Which biaxial strain in the (0001) plane gives Os (hcp) a volume per atom of 14.20 Å³, within 0.02 Å³? We address this with PBEsol calculations in VASP 6.6.1. Calculations are available only at 0, +0.75, +1.5 and +2.25 %.

The initial setting is 0 %. It yields 13.91 Å³.

The result to date is too low. The next step follows from the fact that stretching a crystal usually gives it more volume. Setting +0.75 % gives 14.06 Å³.

The last two runs define a straight line. This line meets the target at about +1.45 %. We use +1.5 %, the nearest available setting, and obtain 14.21 Å³.

The search is complete after three runs, as this result lies within the tolerance.